The aim is to find the biaxial strain in the (001) plane at which the volume per atom of AlWO4 (C2/m) reaches 10.19 Å³, to within 0.02 Å³. The volume per atom is calculated with PBEsol in VASP 6.6.1. Calculations are available only at the following settings: -1.2, 0, +1.2 and +2.4 %.

A first calculation at 0 % gives 9.94 Å³.

Because stretching a crystal usually gives it more volume, a value that is too low points the search towards +2.4 %, where the result is 10.18 Å³. That is close enough to 10.19 Å³, and no further runs are made. In total two runs were needed.